Calculations with HSE06, carried out in VASP, are used to find the pressure at which Au2S (Pn-3m) has a volume per atom of 23.70 Å³, to within 0.06 Å³. At settings other than 0, 1, 2 and 4 GPa, no runs could be done.

The search begins at 0 GPa, where the result is 24.87 Å³. It is known that pressure lowers the volume per atom. With the current value too high, the search therefore moves to 1 GPa, where the result is 24.53 Å³. By a linear estimate based on the last two runs, the target lies at about 3.4 GPa. The next run is therefore at 4 GPa, with the result 23.67 Å³. The result therefore agrees with the target of 23.70 Å³ within the tolerance, and no further run is needed.